Here we look for the biaxial strain in the (110) plane at which the mean nearest-neighbour distance of CaLi2ZrAs4 (P4mm) equals 2.6985 Å, within 0.0006 Å, based on MACE-MPA-0 calculations in MACE. Runs are available only at the following settings: -0.75, 0, +0.75 and +1.5 %.

The first calculation is done at 0 % and comes out at 2.6960 Å.

So far the result is too low. It is known that stretching a crystal usually moves its atoms apart, which points the search toward +1.5 %. That run gives 2.7003 Å.

A linear estimate based on the last two runs suggests +0.87 %. Since +0.75 % is the nearest setting available, that is where the next run goes. It gives 2.6988 Å.

That is within the tolerance of the target, so the search ends after three runs in total.